### Finding a crystal with a set Fermi velocity among crystals of two elements

Which of 12 crystals of two elements has a Fermi velocity of 4.6 ×10⁵ m/s, within 0.3 ×10⁵ m/s? The Fermi velocity is calculated with PW91 in VASP, one candidate at a time. Geometries: taken from a prior relaxation with PBE. Before starting, the mean atomic mass of each crystal is available, as follows.

| candidate | mean atomic mass (u) |
|---|---|
| Pt2Si (I4/mmm) | 139.41 |
| AlNi (CsCl type) | 42.84 |
| VAg3 (Cu3Au type) | 93.64 |
| TaS (WC type) | 106.50 |
| Ti2C (R-3m) | 35.91 |
| RhRu (R-3m) | 101.99 |
| WMo (Cmmm) | 139.90 |
| CuO (P4_2/mmc) | 39.77 |
| NbC (rock salt) | 52.46 |
| NbC (zinc blende) | 52.46 |
| InBi (CsCl type) | 161.90 |
| MoP (WC type) | 63.46 |

Within crystals of two elements, earlier results suggest that a higher mean atomic mass mostly means a higher Fermi velocity. Candidates picked with that in mind.

The first crystal calculated is VAg3, giving 3.4 ×10⁵ m/s. Too low, so next a crystal with a higher mean atomic mass: TaS (mean atomic mass 106.50 u), which gives 6.3 ×10⁵ m/s. The last two results, joined by a straight line, meet the target at a mean atomic mass of about 98.96 u. Of the remaining crystals, RhRu (101.99 u) is closest. It gives 5.9 ×10⁵ m/s. Search finished after three runs with no match. On the present results and the search rule, the mean atomic mass wanted lies between 93.64 u and 101.99 u. The untried candidates all fall outside that range. Of those calculated, VAg3 came closest, at 3.4 ×10⁵ m/s.